Using MACE-MPA-0 in MACE, the elastic constant C44 of 8 crystals that contain strontium is calculated one candidate at a time until one lies within 3.00 GPa of 100.95 GPa.

Earlier calculations give the formation energy for every candidate, as shown in the following table.

```json
[
  {"candidate": "BaSr2Nb3O9", "structure": "P4/mmm", "formation energy (eV/atom)": -2.9139},
  {"candidate": "Sr3GaO", "structure": "Pm-3m", "formation energy (eV/atom)": -1.2753},
  {"candidate": "SrVNiAs2", "structure": "I-4m2", "formation energy (eV/atom)": -0.7015},
  {"candidate": "SrSi2PbO6", "structure": "P4/mmm", "formation energy (eV/atom)": -2.3798},
  {"candidate": "SrZr2PbO6", "structure": "Fm-3m", "formation energy (eV/atom)": -2.9479},
  {"candidate": "Sr2AlO4", "structure": "I4/mmm", "formation energy (eV/atom)": -2.8114},
  {"candidate": "K5Sr2Sb3", "structure": "I4/mmm", "formation energy (eV/atom)": -0.5966},
  {"candidate": "BaSrTiNbO6", "structure": "F-43m", "formation energy (eV/atom)": -3.0952}
]
```

The choice is guided by earlier results for crystals that contain strontium, in which a higher formation energy mostly coincides with a lower elastic constant C44.

A first calculation for SrSi2PbO6 gives 200.75 GPa.

Being above the target, this calls for a higher formation energy. K5Sr2Sb3, at -0.5966 eV/atom, gives 9.58 GPa.

From a straight line through the two latest results, the target corresponds to a formation energy of roughly -1.4489 eV/atom. Among the remaining crystals, Sr3GaO (-1.2753 eV/atom) is closest. Its result is 32.65 GPa.

After three runs, the search was closed without finding the sought crystal. The results indicate that a match requires formation energy from -2.3798 eV/atom to -1.2753 eV/atom. None of the candidates not yet computed lies within these bounds. The best result was 32.65 GPa, obtained for Sr3GaO.